The aim is to find the pressure at which BaSnO3 (R-3) attains a minimum direct gap of 5.24 eV, to within 0.02 eV. Calculations with HSE06 in VASP provide the answer. We restrict the runs to 0, 5, 10, 15 and 20 GPa, and no intermediate settings are computed.

We begin at 0 GPa and obtain 4.90 eV.

Because the opening run already sits at the end of the range and falls short of the target, the search can only continue in one direction. The next run uses 10 GPa and yields 5.24 eV. With this result inside the tolerance, the search concludes.